The question in this part is which of 14 crystals of space group P3m1 that contain arsenic has a band gap of 1.2 eV, within 0.1 eV, where the band gap is calculated for one candidate at a time with B3LYP in VASP. The geometries were not relaxed as part of these calculations, but had been relaxed beforehand with PBE. For each candidate, the mean atomic mass is already known, as shown in the table below.

```
candidate      mean atomic mass (u)
Al4B4Sb5As3                      62
Al8Sb3As3P2                      54
AlIn5As6                         88
Al2BSb2As                        64
GaInSbAs                         95
Al2GaSb2As                       74
In8Sb3As3P2                      98
Ga4In4Sb4As3P                    93
Ga3As2P                          65
Ga4In4Sb4AsP3                    87
Al2InSb2As                       81
Al4Ga4Sb5As3                     76
Al3As2P                          44
Ga8Sb3As3P2                      76
```

Since earlier results for crystals of space group P3m1 that contain arsenic show that a higher mean atomic mass generally comes with a smaller band gap, this was used as a guide in the search. The first candidate is GaInSbAs, whose band gap comes out as 0.5 eV. This is too low, so the next candidate should have a lower mean atomic mass: Ga8Sb3As3P2, with a mean atomic mass of 76 u, which gives 0.4 eV. Contrary to the rule of thumb, the result for Ga8Sb3As3P2 went away from the target, showing that the mean atomic mass is not all that counts, and so the search carries on. Since the result is too low, I chose a crystal with a lower mean atomic mass next, namely Al8Sb3As3P2 (54 u), and it gives 1.3 eV. As this falls within the allowed deviation from 1.2 eV, this crystal is the one that was sought, and the search stopped here.